The question is which strain along [1-100] under uniaxial stress gives ZnSnO3 (R3c) a volume per atom of 11.19 Å³, to within 0.01 Å³. I answered it with rigid-ion Morse calculations in LAMMPS. Runs are only available at 0, +1.2, +2.4 and +3.6 %.

At 0 % the result is 11.03 Å³. Stretching a crystal usually gives it more volume. With the current value too low, that points to +2.4 %, and the run there gives 11.15 Å³. Drawing a straight line through the last two results gives about +3.2 %. At +3.6 %, the closest setting, the result is 11.21 Å³. There is no setting that hits 11.19 Å³. It falls between the results of the adjacent settings +2.4 % and +3.6 %, both outside the tolerance. Closest: +3.6 %, with 11.21 Å³. By linear interpolation the target corresponds to about +3.2 %.